The target is a mean nearest-neighbour distance of 2.629 Å for Al2In3Sb3As2 (R3m), with a tolerance of 0.002 Å. The setting varied is biaxial strain in the (0001) plane, and each point is calculated with r2SCAN in VASP. No settings other than -3, -2, -1 and 0 % can be run.

The first run, at 0 %, gives 2.662 Å. The current value is too high. It is known that stretching a crystal usually moves its atoms apart. Accordingly, −1 % comes next and yields 2.650 Å.

A straight line through the last two results puts the target near −2.7 %. We run the nearest available setting, −3 %, and get 2.628 Å. The tolerance is met, and the search concludes.